We are given 11 films with (111) faces. We look for one whose electron affinity equals 0.65 eV to within 0.10 eV. Each candidate is calculated separately with PBE0@PBE in GPAW 26.7.0. The geometries used here come from an earlier relaxation with PBEsol. Earlier calculations provide one number per candidate, the band gap. The table shows them.

| candidate | crystal structure | film | band gap (eV) |
|---|---|---|---|
| Mg4Be2Ge3(111) | – | 11 Å, Be at the surface | 1.4 |
| Ca2OsH6(111) | Fm-3m | 8.3 Å | 4.5 |
| Li2Se(111) | antifluorite | 6.9 Å | 4.7 |
| Si3Cl(111) | – | 9 Å, H-capped, Cl at the surface | 2.2 |
| SrF2(111) | fluorite | 10.0 Å | 9.2 |
| Si(111) | diamond | 15.7 Å, H-capped | 2.1 |
| Mg2Ge(111) | – | 11 Å, Mg at the surface | 1.5 |
| C(111) | diamond | 14.4 Å, H-capped | 3.9 |
| Si3F(111) | – | 9 Å, H-capped, F at the surface | 2.1 |
| Si3H(111) | – | 9 Å, H-capped, H at the surface | 2.3 |
| Si3Br(111) | – | 9 Å, H-capped, Br at the surface | 2.2 |

For films with (111) faces, earlier results link the band gap to the electron affinity. A larger band gap mostly comes with a smaller electron affinity. The search follows this trend.

The first candidate is Mg2Ge(111). Its electron affinity comes out as 2.35 eV. The result exceeds the target. The next candidate should have a larger band gap. We take Ca2OsH6(111), whose band gap is 4.5 eV, and obtain 0.61 eV. The value matches the target within the tolerance. This crystal is the one sought, found after two runs.